At which strain along [001] under uniaxial stress does the uniaxial stress of Cd6TeSe3S2 (Pm) reach 0.531 GPa, within 0.100 GPa? I answer this question with r2SCAN calculations in VASP. For this question, I am limited to -1.6, -0.8, +0.8 and +1.6 %.

At −1.6 % the calculation gives −0.927 GPa. My result is too low at this point. Since more stretching needs more tensile stress, the next setting should be +0.8 %. It gives 0.490 GPa. This result lies within the tolerance of the target value, so no further run is needed.